**The minimum direct gap of crystals that contain zinc and the search for a target value**

This part of the report searches 9 crystals that contain zinc for one with a minimum direct gap of 4.0 eV, within 0.1 eV, and the minimum direct gap of each candidate is calculated in turn with HSE06@PBE in GPAW. These calculations start from crystal structures which had been relaxed with r2SCAN beforehand. The mean atomic mass of every candidate is already known and is listed in the table below.

```
candidate    structure  mean atomic mass (u)
Na2ZnSiO4       C222_1                    25
Mg3Zn2Pb3S8       C2/m                    68
Zn3P2             Ia-3                    52
Zn4Te3Se         I-42m                    90
MgZnCd4S6         P3m1                    61
ZnCd3Te4            Cm                   114
HfZn2SnO6           R3                    52
Zn6WMoN8            Pm                    49
ZnSb              Pbca                    94
```

Earlier results for crystals that contain zinc show that those with a higher mean atomic mass mostly have a smaller minimum direct gap, and this trend was used to guide the choice of candidates.

The search begins with Mg3Zn2Pb3S8, for which the calculation gives 2.0 eV. Since the result is too low, I chose a crystal with a lower mean atomic mass next, namely Na2ZnSiO4 (25 u), and it gives 5.2 eV. A straight line through the last two results puts the target at a mean atomic mass of about 41 u. Of the remaining candidates, Zn6WMoN8 comes closest with 49 u, and it gives 4.0 eV. As this falls within the allowed deviation from 4.0 eV, this crystal is the one that was sought, and the search stopped here.